Which of 10 crystals of space group Pm has a minimum direct gap of 1.5 eV, within 0.1 eV? We calculate the minimum direct gap with LAK in VASP, one candidate at a time. Before these calculations, we relax the crystal structures with r2SCAN.

The mean atomic mass is known for all candidates. The table collects it.

```
candidate   mean atomic mass (u)
Si5Ge3                        45
TiSi2GeO8                     25
AlIn3N4                       53
Si4Ge6SnPb                    73
SiGe2Sn                       73
ZrSi2GeO8                     29
ZnAl2SnN4                     37
HfSi2GeO8                     36
Nb2VSbO10                     37
In6As5P                       91
```

Among crystals of space group Pm, a higher mean atomic mass mostly goes with a smaller minimum direct gap, according to earlier results. This guides our next pick.

We begin the search with ZrSi2GeO8 and obtain 2.2 eV.

The value is too high. Next comes AlIn3N4, whose mean atomic mass of 53 u is higher, and it gives 1.1 eV.

A linear estimate from the last two results points to a mean atomic mass of about 44 u. We take Si5Ge3, at 45 u the closest remaining candidate, and obtain 1.3 eV.

Too low. A lower mean atomic mass should help, so we try Nb2VSbO10 (37 u) and get 1.5 eV.

So this is the crystal we want. The search takes four runs in total.